## Selecting from cadmium vacancies in crystals that contain oxygen on the basis of defect formation energy

Here 14 cadmium vacancies in crystals that contain oxygen are searched for a defect formation energy of 2.97 eV, within 0.10 eV, with one candidate at a time calculated by MACE-MPA-0 in MACE.

For each candidate, earlier calculations give the outward shift of the neighbours shown in the table.

```
candidate   crystal structure                                      defect  mean outward shift of neighbours (Å)
Cd2SnO4                  Imma  Cd vacancy (6-fold site), cell of 27 atoms                                 0.082
Zn3CdO4                    Cm  Cd vacancy (site 2 of 2), cell of 31 atoms                                 0.075
ScInCdO4                  R3m                Cd vacancy, cell of 27 atoms                                 0.085
ZnCdSiO4           I2_12_12_1                Cd vacancy, cell of 27 atoms                                 0.032
MgZnCdO3                 Imm2                Cd vacancy, cell of 29 atoms                                 0.115
AlInCdO4                  R3m                Cd vacancy, cell of 27 atoms                                 0.058
Cd2Sn3O8                 C2/m                Cd vacancy, cell of 25 atoms                                 0.109
In2CdO4                spinel                Cd vacancy, cell of 27 atoms                                 0.068
Ta2Cd2O7                Fd-3m                Cd vacancy, cell of 43 atoms                                 0.503
Zn2CdO3                P6_3mc                Cd vacancy, cell of 35 atoms                                 0.094
Mg3CdO4                    Pm                Cd vacancy, cell of 31 atoms                                 0.112
MgZn3Cd2O6                 Cm  Cd vacancy (site 1 of 2), cell of 35 atoms                                 0.079
Zn2Cd3O5                 R-3m  Cd vacancy (site 1 of 2), cell of 29 atoms                                 0.184
CdO               zinc blende                Cd vacancy, cell of 31 atoms                                 0.266
```

The choice is guided by earlier results for cadmium vacancies in crystals that contain oxygen: in these, a larger outward shift of the neighbours mostly comes with a lower defect formation energy.

1. First comes the Cd vacancy in CdO, with a defect formation energy of 1.98 eV.
2. Too low a result calls for a smaller outward shift of the neighbours, and the Cd vacancy in MgZnCdO3, with 0.115 Å, gives 3.64 eV.
3. By a linear estimate from the last two results, the target corresponds to an outward shift of the neighbours of about 0.176 Å. The closest remaining candidate, the Cd vacancy in Zn2Cd3O5 at 0.184 Å, gives 2.41 eV.

Taken together, the results so far and the rule guiding the search place the sought crystal at an outward shift of the neighbours between 0.115 Å and 0.184 Å. None of the candidates not yet computed falls in that range, so the search closes after three runs without a match. The nearest value came from the Cd vacancy in Zn2Cd3O5, at 2.41 eV.